For Mn3Ge (Cu3Au type), the question was at which strain along [001] under uniaxial stress its magnetocrystalline anisotropy energy would equal 0.0401 meV/atom, to within 0.0070 meV/atom. Runs with WC in GPAW 26.7.0 were made to answer it. The calculations were restricted to the settings -3, -1.5, 0, +1.5 and +3 %, and no other values were accessible.

The first run, at +3 %, gave −0.0601 meV/atom. At the outermost setting the value was too low. This left the settings on one side only, and of these 0 % was taken next. It gave 0.0000 meV/atom. Drawing a straight line through the last two results placed the target near −2.0 %. The closest setting available was −1.5 %, and it gave 0.0363 meV/atom. That value was close enough to 0.0401 meV/atom, and no further runs were made. In total the search took three runs.